The objective is to find, among 10 crystals of space group Pmn2_1, a crystal whose minimum direct gap is 0.79 eV within 0.10 eV. Each candidate is calculated separately with r2SCAN in VASP. All crystal structures had been relaxed with PBEsol before the present calculations were made.

The mean atomic mass of each candidate is already known and is listed below.

```
candidate  mean atomic mass (u)
AlBN2                        16
MgZnSe2                      62
InHO2                        37
AlGaO3                       29
CdSO4                        35
FeTeS                        72
FeAsCl                       55
HfTiO4                       48
HfWO5                        63
SiGeO4                       27
```

For crystals of space group Pmn2_1, earlier results indicate that the minimum direct gap is mostly smaller where the mean atomic mass is higher. This trend is used to select the next candidate. The first candidate is AlBN2, whose minimum direct gap comes out as 5.09 eV. The result lies above the target, so FeTeS is taken next because of its higher mean atomic mass of 72 u. It gives 0.82 eV. This is the crystal in question, and no further candidates are examined.